I looked for a band gap of 0.358 eV, within 0.070 eV, among 12 crystals that contain caesium. Each candidate was calculated in turn, using PBEsol+SOC in GPAW. The structures were relaxed with PBEsol before these calculations. The table lists the mean atomic mass of each candidate. These values were known beforehand.

```
candidate    structure  mean atomic mass (u)
CsKMgS2          P-4m2                 52.09
Cs2PdC2          P-3m1                 79.25
CsKIBr            P4mm                 94.70
Cs2SnI4Br2      I4/mmm                116.88
Cs2PdCl6         Fm-3m                 64.99
Cs2SnI4Cl2      I4/mmm                107.00
CsKMgTe2         P-4m2                 90.30
Cs2PtS2           Immm                105.00
CsRbPdCl6        F-43m                 59.72
CsKMgSe2         P-4m2                 70.85
Cs2SnI4BrCl       I4mm                111.94
Cs2YAsSe         P-6m2                101.72
```

For crystals that contain caesium, earlier results show a clear trend. A higher mean atomic mass usually means a smaller band gap. So I picked candidates with that in mind.

The first candidate was Cs2SnI4Br2. Its band gap came out at 0.167 eV. That falls short. A crystal with a lower mean atomic mass should help, so I ran Cs2SnI4Cl2, whose mean atomic mass is 107.00 u. It gave 0.359 eV. The answer is Cs2SnI4Cl2, with 0.359 eV. I needed two runs in total.